Search among crystals of three elements for a given entropy at 298 K

The search covers 11 crystals of three elements and looks for an entropy at 298 K of 37.3 J/(K·mol of atoms) within 0.7 J/(K·mol of atoms). Each candidate is calculated in turn with PBEsol in VASP. Candidates and their known mean atomic mass:

```
candidate              mean atomic mass (u)
HfTaC2 (P-3m1)                        95.87
Al3SbAs2 (I-4m2)                      58.76
Al3Ga5Au4 (P-43m)                    101.45
LaRh2Si2 (I4/mmm)                     80.18
Al2GaAs3 (P3m1)                       58.08
ZrPdGe (half-Heusler)                 90.09
MgGeAs2 (I-42d)                       61.69
CaMgGe (half-Heusler)                 45.67
Cd3HgSe4 (P-43m)                     106.71
Ba4SeS3 (Pm-3m)                       90.56
AlGa2P3 (I-4m2)                       43.23
```

Earlier results for crystals of three elements indicate that those with a higher mean atomic mass mostly have a higher entropy at 298 K, and the search uses this. The search starts with MgGeAs2, whose entropy at 298 K comes out as 33.3 J/(K·mol of atoms). Too low. A candidate with a higher mean atomic mass is next, LaRh2Si2 (80.18 u), which gives 28.5 J/(K·mol of atoms). The step to LaRh2Si2 led away from the target, which shows that mean atomic mass is only a rough guide. The search proceeds. To raise the result, Cd3HgSe4 is tried, with a higher mean atomic mass of 106.71 u. It gives 44.7 J/(K·mol of atoms). From a straight line through the last two runs, the target lies near a mean atomic mass of 94.59 u. HfTaC2 (95.87 u) is nearest among the rest and gives 22.4 J/(K·mol of atoms). The last two results give a linear estimate of about 103.11 u for the mean atomic mass, so Al3Ga5Au4, at 101.45 u, is next. It gives 37.0 J/(K·mol of atoms). The crystal therefore meets the target 37.3 J/(K·mol of atoms), which completes the search.